## Which of the crystals that contain aluminium has the wanted transverse speed of sound

Calculations with MACE-MPA-0+D3(BJ) in MACE, done one candidate at a time, were used to find which of 14 crystals that contain aluminium has a transverse speed of sound of 3.4 km/s, within 0.1 km/s. Each candidate already has a calculated mean nearest-neighbour distance from earlier work. These are the values:

```
candidate    structure  mean nearest-neighbour distance (Å)
Sc2AlInN4         Pmmm                               2.1571
Al3As2P           Imm2                               2.3893
AlGa5SbAs5          P2                               2.4713
AlGaIn3N5          R3m                               2.0064
AlGaIn2Se6          Cm                               2.5287
AlIn3O4           Amm2                               2.0158
Al6SbAs2P3          Cm                               2.3921
ZnAl4As4Se         R3m                               2.4359
LaScAl2O6           R3                               1.9661
Al2GaInO6           R3                               1.9109
LuAl2CNO          R-3m                               1.9787
Al2In2As3P        Pmm2                               2.4640
AlGa5As6          C222                               2.4536
Al2Ga2SbAs3       Cmm2                               2.4837
```

Among crystals that contain aluminium, a larger mean nearest-neighbour distance has mostly gone with a lower transverse speed of sound in earlier results, so the search uses that. First candidate: AlGa5As6, with a transverse speed of sound of 2.7 km/s. The result is too low. Al3As2P, whose mean nearest-neighbour distance is 2.3893 Å and so smaller, gives 3.4 km/s. This crystal meets the target within the tolerance. Total: two runs.